We look for the share of Sn replaced by Hf at which SnS2 (Fd-3m) has a formation energy of -1.048 eV/atom. A deviation of up to 0.060 eV/atom is accepted. Each run is a PBEsol calculation with SIESTA. Only the settings 0, 25, 50, 75 and 100 % are available for runs.

Starting point: 75 %. This gives -1.362 eV/atom. This is too low. One run does not show which way to go, so we try 100 % next. It gives -1.714 eV/atom.

From a linear estimate, the target lies at about 53 %. We pick 50 %, the nearest available setting, and get -1.041 eV/atom. This value is close enough to the target of -1.048 eV/atom. The search took three runs.